At which biaxial strain in its plane does the electron affinity of Bi2Te2Se (single layer) come to 4.772 eV, within 0.020 eV? This is determined with PBE+rVV10L in VASP. Calculations are available for -0.75, 0, +0.75 and +1.5 % only.

The search is started at -0.75 %, which gives 4.467 eV.
A value that is too low was obtained in the first run, which used the extreme setting. Only one side is therefore left, and 0 % is run next, giving 4.585 eV.
Linear estimation from the last two results gives about +1.19 %. At +1.5 %, the nearest setting available, 4.812 eV is obtained.
The results at 0 % and +1.5 % enclose the target. A run at +0.75 %, between these settings, gives 4.700 eV.
Neither +0.75 % nor +1.5 %, adjacent among the available settings, gives a result within the tolerance, although the target of 4.772 eV lies between them. The closest result, 4.812 eV, is obtained for +1.5 %. The target would be reached at about +1.23 % on a linear estimate.